# Exercise: the density of Ga3BP3N (Amm2) as a function of the share of Ga replaced by Al

Using MACE 0.3.16 and MACE-MPA-0, we search for the share of Ga replaced by Al at which Ga3BP3N (Amm2) reaches a density of 2.687 g/cm³ within 0.080 g/cm³. Calculations are available only at the following settings: 0, 33.3, 66.7 and 100 %.

At 66.7 %, the first result is 3.177 g/cm³. So far the value is above the target. A second point at 100 % gives 2.668 g/cm³. We have reached the target of 2.687 g/cm³ within the tolerance, so we stop. Between the runs, an interpolation puts exactly 2.687 g/cm³ at roughly 98.8 %.